Finding the pressure that gives Ti3VW2N6 (Amm2) the wanted lattice parameter c

The question is at which pressure the lattice parameter c of Ti3VW2N6 (Amm2) reaches 14.8822 Å, within 0.0050 Å. I answered it with PBE calculations in VASP 6.6.1. The calculations can only be done at 0, 2, 4 and 6 GPa. Any answer has to come from that set.

The first run, at 0 GPa, gives 14.9765 Å. The current value is too high, and pressure usually shortens the lattice parameters. That makes 2 GPa the sensible next step. It gave 14.9438 Å.

Drawing a straight line through the last two results puts the target at roughly 5.8 GPa. The closest available setting, 6 GPa, gives 14.8808 Å. Good enough, as it's inside the tolerance, and the search ends there.